Find the pressure for which the volume per atom of W4Te3S5 (Pm) equals 19.5 Å³, within 0.1 Å³. The calculations use PBE+D3(BJ) and run in GPAW. The allowed settings are 0, 1, 2, 3 and 4 GPa. We cannot run a calculation at any other setting.

Start with 0 GPa. The calculation returns 19.8 Å³.

We have a value that is too high. It is known that pressure lowers the volume per atom. This points to 1 GPa as the next setting. That run gives 19.5 Å³.

This meets the target of 19.5 Å³ within the tolerance. The search took two runs.